Here's the question. At what pressure does the lattice parameter c of LaScO3 (P3m1) reach 5.5151 Å, within 0.0100 Å? We answer it with PBEsol calculations in VASP 6.6.1. The choices are 0, 3, 6 and 12 GPa. Those are the only settings we can run.

Start with 0 GPa. It comes out at 5.7799 Å. The last value was too high. We know pressure usually shortens the lattice parameters. That tells us the side to search. 6 GPa is next, and it gives 5.6296 Å.

The straight line through the last two results reaches the target near 10.6 GPa. So next is 12 GPa, the closest we have. That gives 5.5153 Å. Close enough to 5.5151 Å. We can stop.